The aim is to find the biaxial strain in the (0001) plane at which the density of Cd4TeSe3 (P3m1) reaches 5.63 g/cm³, within 0.01 g/cm³. Calculations with PET-OMAD-S in UPET 0.3.1 are used to answer this. Calculations are available only at -2.4, -1.2, 0 and +1.2 %, so the question can be answered only for these settings.

The first run, at −1.2 %, gives 5.78 g/cm³. Given that stretching a crystal usually lowers its density, and that the present value is too high, the setting +1.2 % follows. Its result is 5.63 g/cm³. With this value inside the tolerance, no further runs are needed.